Target: a minimum direct gap of 0.64 eV for MgCdSn2P4 (I-4), within 0.01 eV. Setting to vary: biaxial strain in the (001) plane. Each value is calculated with PBEsol in VASP. The setting is limited to a fixed set. It can take 0, +1, +2 and +3 %, and nothing in between.

The first run is at 0 %. It gives 0.87 eV. The first run used the setting at one end of the range, and its value came out too high. Only settings on one side remain, so +2 % is next. It gives 0.71 eV. The last two runs define a straight line. It meets the target at roughly +2.9 %. At +3 %, the nearest setting, we get 0.64 eV. That is close enough to 0.64 eV. We stop here.